Screening crystals that contain lead for a target linear thermal expansion coefficient at 300 K

Which of 12 crystals that contain lead has a linear thermal expansion coefficient at 300 K of 6.5 ×10⁻⁶/K, within 0.7 ×10⁻⁶/K? The linear thermal expansion coefficient at 300 K is calculated with PET-OMAD-S in UPET 0.3.1, one candidate at a time.

Earlier calculations give the following bulk moduli for the candidates.

| candidate | structure | bulk modulus (GPa) |
|---|---|---|
| Pd3Pb | Cu3Au type | 142.6 |
| Ti3PbB | Pm-3m | 123.5 |
| SiGe2Pb | P-4m2 | 54.5 |
| PbSb2O6 | P-31m | 96.8 |
| SnPb2Se3 | P-3m1 | 47.2 |
| SiPb2 | fluorite | 43.4 |
| PtPb | NiAs type | 97.9 |
| Mg2Pb | antifluorite | 39.3 |
| HfPdPb | half-Heusler | 111.8 |
| PbCl2 | Pnma | 25.3 |
| Sc3PbB | Pm-3m | 79.9 |
| Mg4SiPb | P4/mmm | 45.0 |

The bulk modulus serves as a guide here, since earlier results for crystals that contain lead show that a higher bulk modulus mostly comes with a smaller linear thermal expansion coefficient at 300 K. First run: Sc3PbB, giving 10.2 ×10⁻⁶/K. Too high, so next comes a crystal with a higher bulk modulus: PbSb2O6, at 96.8 GPa. It gives 6.9 ×10⁻⁶/K. This crystal matches the target value 6.5 ×10⁻⁶/K, so the search stops after two runs.